Which of 11 crystals of space group I-42d has a minimum optical phonon frequency of 254 cm⁻¹, within 8 cm⁻¹? The minimum optical phonon frequency is calculated with PBEsol in VASP, one candidate at a time. In the following table, the volume per atom known from earlier calculations is shown for each candidate.

| candidate | volume per atom (Å³) |
|---|---|
| LiAlTe2 | 29.54 |
| KInS2 | 28.31 |
| Be2SeS | 15.49 |
| MgCdO2 | 13.88 |
| MgCdSe2 | 27.14 |
| Al2CO | 11.22 |
| KGaS2 | 24.73 |
| NaGaS2 | 22.43 |
| LiGaS2 | 19.70 |
| GaAlSb2 | 28.98 |
| CaSiN2 | 11.92 |

Among crystals of space group I-42d, those with a larger volume per atom have mostly been found to have a lower minimum optical phonon frequency. The choice is guided accordingly. The first candidate is Be2SeS, and its minimum optical phonon frequency comes out as 157 cm⁻¹. As the value lies below the target, Al2CO is selected, having a smaller volume per atom of 11.22 Å³. It gives 265 cm⁻¹. A straight line through the last two results puts the target at a volume per atom of about 11.65 Å³. Of the candidates left, CaSiN2 comes nearest, at 11.92 Å³. It gives 158 cm⁻¹. On the basis of the results obtained and the rule by which the search was guided, the wanted crystal is expected to have a volume per atom between 11.22 Å³ and 11.92 Å³. No untried candidate falls within this range, and the search is therefore closed without a match. The closest result, 265 cm⁻¹, was obtained for Al2CO.